# The biaxial strain in the (010) plane that gives TiVO4 (Pc) a chosen density

The task is to find a biaxial strain in the (010) plane for TiVO4 (Pc). At that biaxial strain in the (010) plane, the density should be 4.237 g/cm³, within 0.010 g/cm³. Calculations with PET-OMat-S in UPET answer this. The settings at which a calculation may be performed are restricted to -3, -1.5, 0, +1.5 and +3 %.

At 0 %, the first run yields 4.270 g/cm³. So far the result was too high. It is known that stretching a crystal usually lowers its density. That pointed to +3 % as the next setting. The run gave 4.150 g/cm³. The last two runs give a straight line. That line hits the target at roughly +0.8 %. So the next run is at +1.5 %. It yields 4.213 g/cm³. No setting meets the target of 4.237 g/cm³. The target lies between the results for 0 % and +1.5 %. These two settings are neighbours. Neither result is within the tolerance. The closest is +1.5 %, at 4.213 g/cm³. A straight line between the two results reaches 4.237 g/cm³ at about +0.9 %.